The target is a mean nearest-neighbour distance of 1.8930 Å ± 0.0020 Å for MgGeN2 (Pna2_1). The required thickness of a film with (010) faces is found from PBEsol runs in Quantum ESPRESSO. The accessible settings are restricted to 6.6, 9.9, 13.2 and 16.6 Å.

At 13.2 Å, the result is 1.8882 Å. The result lies below the target. To find the direction, we calculate at 6.6 Å and obtain 1.8603 Å. Reversing direction to 16.6 Å yields 1.8935 Å. This satisfies the tolerance, and the search is complete after three runs.